**Films that contain phosphorus: finding a crystal by its ionisation energy**

We have 13 films that contain phosphorus. We want one whose ionisation energy is 5.406 eV, give or take 0.040 eV. Candidates are calculated one by one with PBE+D3(BJ) in CP2K. The structures were relaxed beforehand with PBEsol. The table shows the band gap for every candidate, taken from earlier calculations.

```
candidate         crystal structure    film  band gap (eV)
In5SbAs3P(11-20)                R3m   8.7 Å          0.899
GaInSbP(11-20)                  R3m   8.4 Å          0.873
AlGaInP3(010)                  Imm2   7.9 Å          1.240
AlBPN(010)                       Cm   7.7 Å          0.437
In2SbP(11-20)                   R3m   6.6 Å          0.295
Al4InP5(11-20)                  R3m   3.9 Å          2.250
GaInP2(110)                  Pmn2_1   3.6 Å          0.365
Ga3AsP2(010)                     Cm  17.5 Å          1.010
AlGa4AsP4(100)                 Imm2   5.8 Å          0.315
BP(110)                 zinc blende   9.6 Å          0.543
Cd2P3I(001)                    C2/c   7.4 Å          0.240
AlInP2(010)                      Cm   6.0 Å          1.270
GaP(110)                zinc blende   9.6 Å          0.941
```

We use a rule from earlier results for films that contain phosphorus. A larger band gap usually comes with a higher ionisation energy. This guides the choice.

GaInP2(110) comes first. Its ionisation energy is 4.694 eV. The value falls short. We choose AlGaInP3(010) next, since its band gap, 1.240 eV, is larger. It gives 5.389 eV. This crystal meets the target of 5.406 eV. The search is complete.